**A target mean nearest-neighbour distance among crystals that contain nickel**

Among 13 crystals that contain nickel, which reaches a mean nearest-neighbour distance of 2.252 Å to within 0.010 Å? Calculations with the unnamed plane-wave code at the r2SCAN level, one crystal at a time, decide it.

Each candidate with its known mean atomic mass:

| candidate | structure | mean atomic mass (u) |
|---|---|---|
| AlNi3 | Fm-3m | 50.8 |
| NiRu | P4/mmm | 79.9 |
| NiSi2 | I4/mcm | 38.3 |
| FeNi | Pmma | 57.3 |
| Co3Ni5Si3Ge5 | Pm | 57.4 |
| Ni3SeO6 | R3 | 35.1 |
| Ni2PdPtGe4 | Pm | 88.7 |
| La2GaNiSb4 | P-4m2 | 111.7 |
| Ni3Ge | P6_3/mmc | 62.2 |
| NiCu4Sn | C2 | 71.9 |
| NiSi | rock salt | 43.4 |
| BaY2NiO5 | Immm | 50.4 |
| NiGeC | half-Heusler | 47.8 |

The choice is guided by earlier results for crystals that contain nickel: where the mean atomic mass is higher, the mean nearest-neighbour distance is mostly larger. The first candidate is La2GaNiSb4, with a mean nearest-neighbour distance of 2.960 Å. Too high. Next is NiGeC, with the lower mean atomic mass of 47.8 u, giving 2.249 Å. The result is within tolerance, so this is the crystal sought, and the search ends after two runs.